Out of 12 crystals that contain platinum we seek one whose Debye temperature is 260 K to within 5 K, computing the Debye temperature for one candidate at a time with SevenNet-l3i5 in SevenNet.

Known values of the mean atomic mass for the candidates are as follows.

```
candidate              mean atomic mass (u)
Fe3Ni3Pt2 (P-4m2)                     91.72
NiPd3Pt2Si3 (Amm2)                    94.71
MnFe2Pd5Pt4 (Pmmm)                   123.25
MnCoNiPt (Pmm2)                       91.91
Fe2CoPt (Pmmm)                        91.43
MnFeNi9Pt (Amm2)                      69.51
Zr2CuPt (P4/mmm)                     110.27
Co2NiPtSi8 (R3m)                      49.69
CoPtSi (half-Heusler)                 94.03
MnAl5Co2NiPt (Pm)                     56.15
PtW (Pmma)                           189.46
Fe6Co2NiPt3 (Amm2)                    91.41
```

Earlier results for crystals that contain platinum show that those with a higher mean atomic mass mostly have a lower Debye temperature. This guides the choice of the next candidate.

The first candidate is Zr2CuPt, with a Debye temperature of 210 K. The result lies below the target, which points to a lower mean atomic mass. The next candidate is Fe2CoPt, with 91.43 u, and it gives 387 K. A linear estimate from the last two results places the target near a mean atomic mass of 104.95 u. The closest remaining candidate is NiPd3Pt2Si3, with 94.71 u, which yields 256 K. This value satisfies the tolerance, and the search among the crystals stops with this one.